Let's find which pressure brings the mean nearest-neighbour distance of BN (zinc blende) to 1.558 Å, within 0.001 Å. The calculations use PW91 in VASP. We can only run the calculation at a fixed set of settings, namely 0, 4, 8, 12 and 16 GPa.

At 0 GPa, the first calculation comes out at 1.569 Å. The value so far is too high. We know that pressure usually brings the atoms closer together, so the next setting should lie on the side that corrects this. That points to 4 GPa, which gives 1.564 Å. If we draw a straight line through the last two runs, it reaches the target at about 8.8 GPa. The nearest setting we can use is 8 GPa, and that gives 1.558 Å. This result is within the tolerance, which ends the search.

The runs from the steps above are collected in the table below, in order.

| pressure (GPa) | mean nearest-neighbour distance (Å) |
|---|---|
| 0 | 1.569 |
| 4 | 1.564 |
| 8 | 1.558 |